# Searching point defects in crystals that contain bismuth for a target defect formation energy

The aim was to find, among 8 point defects in crystals that contain bismuth, a crystal with a defect formation energy of −0.35 eV within 0.04 eV. Calculations used PET-OMAD-S+D3(BJ) in UPET, one candidate after another.

For each candidate, the outward shift of the neighbours is known from earlier calculations, as shown in the following table.

| candidate | crystal structure | defect | mean outward shift of neighbours (Å) |
|---|---|---|---|
| PbBi4Te7 | P-3m1 | Pb-on-Bi antisite (site 1 of 2), cell of 36 atoms | 0.040 |
| Bi6TeSe5 | P3m1 | Se-on-Bi antisite (site 1 of 6), cell of 36 atoms | −0.013 |
| BiSb3Te6 | R3m | Te vacancy (site 2 of 6), cell of 29 atoms | −0.155 |
| BiSb3Te4S2 | R3m | Bi-on-Te antisite (site 3 of 4), cell of 30 atoms | −0.025 |
| BiSb3Te5Se | Cm | Sb-on-Te antisite (site 2 of 5), cell of 30 atoms | −0.097 |
| Bi3Te2Se | P3m1 | Se-on-Te antisite (site 4 of 4), cell of 36 atoms | −0.097 |
| BiSbTe2Se | R3m | Sb-on-Se antisite, cell of 35 atoms | −0.014 |
| SnBiSbTe4 | – | Bi-on-Sb antisite, sheet, cell of 28 atoms | 0.052 |

Among point defects in crystals that contain bismuth, a larger outward shift of the neighbours mostly goes with a lower defect formation energy, according to earlier results. This trend guided the search. For the Sb-on-Te antisite in BiSb3Te5Se, the first candidate, the defect formation energy is 0.42 eV. The result exceeds the target. The Se-on-Bi antisite in Bi6TeSe5, with its larger outward shift of the neighbours of −0.013 Å, gives −0.35 eV. The result is within the tolerance, so the search ends with this crystal after two runs.